**Search over strain along [1-100] under uniaxial stress for the target uniaxial stress of MoS2 (P6_3/mmc)**

Target: a uniaxial stress of 1.72 GPa for MoS2 (P6_3/mmc), tolerance 0.30 GPa. Variable: strain along [1-100] under uniaxial stress. Calculations: PBE+D3(BJ) in VASP 6.6.1. Only the settings -1.6, -0.8, +0.8 and +1.6 % can be run.

At −0.8 %, the first result is −1.78 GPa. Value so far: too low. Known behaviour: more stretching needs more tensile stress. Next setting: +1.6 %, result 3.34 GPa. From a straight line through the two latest results, the target falls at roughly +0.84 %. The closest available setting is +0.8 %. It yields 1.71 GPa. This satisfies the tolerance, so no further runs are needed. Total: three runs.